This search goes through 12 crystals of space group Pmmm that contain nickel, one at a time, until one shows a minimum optical phonon frequency of 115 cm⁻¹ within 2 cm⁻¹. Method: SevenNet-0 in SevenNet. Earlier calculations give the mean nearest-neighbour distance of every candidate:

| candidate | mean nearest-neighbour distance (Å) |
|---|---|
| Co2NiPt | 2.47 |
| Fe2Ni5Rh | 2.49 |
| MnNi5CuPt | 2.48 |
| MnZnNiRh | 2.57 |
| MnFeCoNi5 | 2.46 |
| CoNiW2 | 2.63 |
| Fe2Ni5Cu | 2.48 |
| MnCoNi5Au | 2.48 |
| MnFe2Ni5 | 2.45 |
| Fe2Ni5Pd | 2.49 |
| MnCoNi5Pt | 2.48 |
| InNiCuAg | 2.72 |

Among crystals of space group Pmmm that contain nickel, a larger mean nearest-neighbour distance has mostly gone with a lower minimum optical phonon frequency in earlier results, so that guides which candidate to try. CoNiW2 is calculated first and gives 17 cm⁻¹. Since the value is too low, MnFe2Ni5 is tried next for its smaller mean nearest-neighbour distance of 2.45 Å. It gives 114 cm⁻¹. Found after two runs: this crystal is within the tolerance of the target value.